Which strain along [110] under uniaxial stress gives BaSnO3 (cubic perovskite) a minimum direct gap of 1.02 eV, within 0.01 eV? We address this with PBE+rVV10L calculations in VASP 6.6.1. Calculations are available only at -1.5, -0.75, 0, +0.75 and +1.5 %.

We begin with 0 %, which gives 0.99 eV. The first value is too low. To learn which way to move, we run at +1.5 %. This gives 0.83 eV. The step moved the value away from the target. A run at -0.75 %, on the opposite side, returns 1.00 eV. The last step approached the target without reaching it. We push on to -1.5 % and obtain 1.02 eV. It matches 1.02 eV within the tolerance. The search ends after four runs.

The runs described above are collected below in the order performed.

| strain (%) | minimum direct gap (eV) |
|---|---|
| 0 | 0.99 |
| 1.5 | 0.83 |
| -0.75 | 1.00 |
| -1.5 | 1.02 |